For Ga2CuPS2 (I-4m2), the strain along [001] under uniaxial stress is changed until the mean nearest-neighbour distance comes to 2.3217 Å, within 0.0008 Å. Method: r2SCAN. Program: the unnamed code. Runs are available only at 0, +1.5, +3 and +4.5 %.

The first run is at +4.5 %. It gives 2.3274 Å. Current value: too high. It is known that stretching a crystal usually moves its atoms apart. That points to +3 %, which gives 2.3213 Å. That is close enough to 2.3217 Å. Search done after two runs.